We search among 15 crystals that contain magnesium for one with a formation energy of −0.4569 eV/atom within 0.0900 eV/atom, computing one candidate after the other with PBE in VASP 6.6.1. From earlier calculations we already know the mean nearest-neighbour distance of every candidate. The table collects these values.

```
candidate     structure  mean nearest-neighbour distance (Å)
Mg3CdO4           P-4m2                                2.025
Mg14SiAs           Amm2                                3.013
Mg3ZnO4             R3m                                2.131
MgAu          CsCl type                                2.860
La2MgAu2Sn         P3m1                                2.953
MgZnO2             Pmmn                                2.132
MgSiSb2           I-42d                                2.672
MgSnAs2             R3m                                2.615
MgHg3Sn2Se8          C2                                2.618
Mg6Te3SeS2        P-62m                                2.778
MgCuO2            P-6m2                                2.032
Ca2MgCdO4          P3m1                                2.180
Mg2Zn2CdCuO6         Cm                                2.003
Mg3TeSeS           Imm2                                2.584
MgZn3Se4          P-43m                                2.503
```

Earlier results for crystals that contain magnesium show that those with a larger mean nearest-neighbour distance mostly have a higher formation energy. We use this to guide the choice.

The search begins with MgZn3Se4 and obtains −0.8339 eV/atom.

That is too low, so we take a crystal with a larger mean nearest-neighbour distance: MgHg3Sn2Se8, with 2.618 Å. It gives −0.4025 eV/atom.

That matches the target −0.4569 eV/atom within the tolerance, and the search stops at this crystal after two runs.